The goal is a formation energy of -1.8685 eV/atom, within 0.0400 eV/atom, among 12 crystals that contain aluminium. The candidates are calculated one by one with r2SCAN in VASP.

The table below collects the mean nearest-neighbour distance for every candidate, taken from earlier calculations.

\begin{tabular}{lr}
\hline
candidate & mean nearest-neighbour distance (Å) \\
\hline
AlIn2P3 (P3m1) & 2.454 \\
Li2AlGaSe4 (Pc) & 2.436 \\
Al4SbP2N (P-4m2) & 2.267 \\
AlGa4As3P2 (Cm) & 2.392 \\
Al2Ni2Cu3Pt3 (Pm) & 2.545 \\
NaAlAg3 (P6/mmm) & 2.770 \\
AlGa2InSbAs3 (Cm) & 2.503 \\
MgAlInTe2S2 (C2) & 2.429 \\
YAlGa2N4 (C2/m) & 2.065 \\
AlIn3As2P2 (P1) & 2.476 \\
AlIn3O4 (Amm2) & 2.010 \\
Al2GaIn3As6 (Pm) & 2.497 \\
\hline
\end{tabular}

Earlier results for crystals that contain aluminium show that those with a larger mean nearest-neighbour distance mostly have a higher formation energy, and this guides which candidate to try next. The first candidate is YAlGa2N4, and its formation energy comes out as -0.8575 eV/atom. That is too high, so a crystal with a smaller mean nearest-neighbour distance is next: AlIn3O4, whose mean nearest-neighbour distance is 2.010 Å. It gives -1.8447 eV/atom. This is the crystal we were looking for, so the search ends here, after two runs.